Our task is to find, among 15 crystals that contain magnesium, a crystal whose effective hole mass is 0.715 mₑ, within 0.030 mₑ. We use LDA in FLEUR and calculate one candidate after another. The crystal structures themselves come from an earlier relaxation with PBEsol, a separate method.

Before we start, it helps to look at the minimum direct gap of each candidate. These values come from earlier calculations:

```
candidate           minimum direct gap (eV)
MgCd2S3 (P3m1)                        1.363
MgHgS2 (P-4m2)                        0.965
Mg3Te2Se (P-6m2)                      0.960
MgZrAl2O6 (P4/mmm)                    2.645
Li2Mg2PN (R3m)                        0.604
MgZnO2 (R-3m)                         2.942
BaMg2P2 (P-3m1)                       1.674
Mg3CdS4 (P-43m)                       2.497
BaMg2Sb2 (P-3m1)                      1.468
Mg3PH3 (Pm-3m)                        2.324
MgPb2TeSe2 (P-3m1)                    0.694
MgO (wurtzite)                        3.378
NaLaMg4As4 (P2/m)                     0.853
Mg5ZnSe6 (Cmmm)                       0.699
MgS (rock salt)                       3.595
```

Earlier results for crystals that contain magnesium show that those with a larger minimum direct gap mostly have a larger effective hole mass. We use this to guide our choice.

The first candidate is BaMg2P2, which gives 0.331 mₑ. Too low. So we look for a larger minimum direct gap and choose MgZrAl2O6, at 2.645 eV. Its result is 1.727 mₑ. We are above the target, which points to a smaller minimum direct gap. The next candidate is Mg3PH3, with a minimum direct gap of 2.324 eV, and it gives 0.700 mₑ. This is the one we were after, with the target of 0.715 mₑ met, and the search ends after three runs.